The aim is to locate the share of La replaced by Y for which La2GeI2 (C2/m) has a volume per atom of 34.087 Å³, accurate to 0.200 Å³, and unnamed-code calculations at the PBE+D3(BJ) level serve this purpose. Because runs can be performed only at 0, 25, 50, 75 and 100 %, the discussion that follows is confined to these settings.

Starting at 100 %, one obtains 31.687 Å³.

A value that is too low at the very end of the range leaves only the settings on one side to be tried, and the search accordingly moved to 50 %, where the result was 34.077 Å³.

This value is within the tolerance of the target, so no further runs were needed, and the search was complete after two runs.